Here we search for one setting. What strain along [010] under uniaxial stress brings the density of Nb2WMo2 (C2/m) to 11.09 g/cm³? We accept any result within 0.01 g/cm³. The runs use UPET with PET-MAD-S 1.6. The available settings are -1.2, 0, +1.2 and +2.4 %. No values in between can be computed here.

We begin with a run at +1.2 %. It returns 11.14 g/cm³.

So far the value is too high. Since stretching a crystal usually lowers its density, the search moves to +2.4 %. That run gives 11.09 g/cm³.

That is within the tolerance, so the search ends.